# The strain along a shortest lattice vector under uniaxial stress at which Ti2SeS3 (single layer) attains a chosen band gap

Using CP2K 2026.2 with PBE, we looked for the strain along a shortest lattice vector under uniaxial stress at which Ti2SeS3 (single layer) attains a band gap of 0.30 eV, accepting results within 0.02 eV. Runs are available at -2, -1, 0, +1 and +2 % and at no other settings.

Our first calculation was done at 0 %. It yields 0.48 eV. This is too high. We needed a second point to see which direction helps and chose -1 %, which gives 0.40 eV. The linear estimate based on the last two runs is about -2.3 %. Running at -2 %, the nearest setting on offer, gives 0.29 eV. This is within the tolerance of the target value, so the search ends here after three runs.